Calculations with PBEsol in Quantum ESPRESSO are used to find at which biaxial strain in the (111) plane the mean nearest-neighbour distance of AlSb (zinc blende) equals 2.649 Å, within 0.002 Å. Calculations are available only at -2, -1, 0, +1 and +2 %.

The calculation at -2 %, the first in the series, gives 2.634 Å. The value found up to this point is too low. Stretching a crystal usually moves its atoms apart, so the search moves to 0 %, where the result is 2.665 Å.

The last two runs, joined by a straight line, point to about -1.0 %. The nearest setting on offer is -1 %. It gives 2.649 Å. Since the value is now within the tolerance, no further runs are needed. The search took three runs in all.